A maximum zone-centre phonon frequency without LO shift of 622.49 cm⁻¹, to within 20.00 cm⁻¹, is wanted from among 10 crystals of three elements. The maximum zone-centre phonon frequency without LO shift is worked out in MACE 0.3.16 with MACE-MPA-0, one crystal at a time. The mean nearest-neighbour distance of every candidate is already known from earlier calculations. The values are these.

```
candidate          mean nearest-neighbour distance (Å)
Ag2AuSn (Heusler)                                2.940
MnFe2Ni (P3m1)                                   2.446
Hf4CoCu (C2/m)                                   2.783
LaTiPt2 (Heusler)                                2.979
Pb4As2O (I4/mmm)                                 2.693
MgTiS3 (Cm)                                      2.394
Hf2GeN4 (Pm)                                     1.957
Mg4CdS5 (R3m)                                    2.479
La3ScO6 (R3)                                     2.243
MgCd4S5 (R3m)                                    2.540
```

For crystals of three elements, earlier results link a larger mean nearest-neighbour distance with a lower maximum zone-centre phonon frequency without LO shift in most cases. That trend steers the choice of candidate.

1. The first candidate is Pb4As2O, with a maximum zone-centre phonon frequency without LO shift of 142.65 cm⁻¹.
2. Below the target, so the search moves to a smaller mean nearest-neighbour distance. Hf2GeN4, with 1.957 Å, gives 699.63 cm⁻¹.
3. Since the value is too high, La3ScO6 is chosen for its larger mean nearest-neighbour distance of 2.243 Å. Its result is 522.17 cm⁻¹.

The search ended without a match. The results so far and the rule guiding the search put the mean nearest-neighbour distance of the wanted crystal between 1.957 Å and 2.243 Å. No untried candidate falls in that range. The closest result was that of Hf2GeN4, at 699.63 cm⁻¹.